Which biaxial strain in the (001) plane gives Mg2In2CdSiO8 (Cm) the minimum direct gap we want?

Calculations with r2SCAN, run in VASP, are used here to find the biaxial strain in the (001) plane that brings the minimum direct gap of Mg2In2CdSiO8 (Cm) to 2.027 eV within 0.006 eV. Here the choice is restricted: a run can be set up at -1.6, -0.8, 0, +0.8 and +1.6 %, but nowhere else.

To begin with, a calculation at 0 % yields 1.999 eV. With the value too low and no direction yet known, the next calculation goes to -1.6 %. It returns 2.062 eV. A linear estimate puts the target at about -0.71 %. With -0.8 % as the closest available setting, the calculation returns 2.030 eV. With that, the target of 2.027 eV is met within the tolerance after three runs.